For BaTe (rock salt), find the biaxial strain in the (001) plane at which the density comes to 5.12 g/cm³ within 0.02 g/cm³. Each run is a calculation with MACE-MPA-0 in MACE. Only the following settings are available: -2, -1, 0, +1 and +2 %.

At 0 %, the first run gives 4.95 g/cm³. The value so far is too low. Since stretching a crystal usually lowers its density, the next setting is -2 %, which gives 5.13 g/cm³. Here the result meets the target of 5.12 g/cm³ within the tolerance, and the search is finished.